### Screening crystals that contain vanadium by mean nearest-neighbour distance

Among 13 crystals that contain vanadium, one with a mean nearest-neighbour distance of 2.363 Å (tolerance 0.020 Å) is sought. Each candidate is calculated separately, r2SCAN in VASP. Already available for all candidates is the mean atomic mass:

```
candidate	structure	mean atomic mass (u)
LuVSe4	I4_1/amd	90.30
VB	Cmcm	30.88
VCuBr2F	P2/m	58.66
V3Sn	P6_3/mmc	67.88
VO2	Fd-3m	27.65
V3MoS8	C2/m	42.10
V3Cr3Si2	R32	45.62
VW3O8	Cmmm	60.87
HfVO4	Pmc2_1	48.90
TaV5N6	P-62m	43.31
ZrVF6	Fm-3m	32.02
BaSrHfVO6	F-43m	55.04
Nb2VN3	P-6m2	46.46
```

In earlier results for crystals that contain vanadium, mean atomic mass and mean nearest-neighbour distance mostly rise together: a higher mean atomic mass goes with a larger mean nearest-neighbour distance. The next candidate is chosen on that basis.

HfVO4 is calculated first and gives 1.853 Å. Below target. Next is LuVSe4, with a higher mean atomic mass of 90.30 u: 2.358 Å. This crystal is the one that was looked for, and the search ends.